This search looks for a minimum direct gap of 2.558 eV, within 0.100 eV, among 15 crystals that contain zinc. Each candidate is calculated in turn with PBEsol in VASP 6.6.1. We used structures relaxed previously with PBE. The mean atomic mass is already known for every candidate, as listed below.

```
candidate	structure	mean atomic mass (u)
MgZnCdO3	P3m1	41.68
Ba3ZnP2Te	P4/mmm	95.27
MgZnGe2O6	R3	33.09
Ba3ZnP2Se	P4/mmm	88.33
Zn2Al2CdO6	R3m	35.74
MgZn3O4	P-43m	35.56
ZnHgS2	Cm	82.52
ZnF2	rutile	34.46
ZnAlInO4	R3m	38.74
MgZnGe4O10	Amm2	33.76
ZnSiO3	C2/m	28.29
ZnCdGeO4	Pmma	44.92
CdZnS2	R3m	60.48
Mg4ZnO5	I4/mmm	24.26
MgZn2GeO4	P-42m	36.46
```

Earlier results for crystals that contain zinc show that a higher mean atomic mass mostly goes with a smaller minimum direct gap. This trend guides the choice of candidates.

Our first candidate, CdZnS2, yields 1.155 eV. The result undershoots. A lower mean atomic mass should help, so we take ZnSiO3 (28.29 u). It returns 2.601 eV. This lies within the tolerance, so this crystal is the one looked for.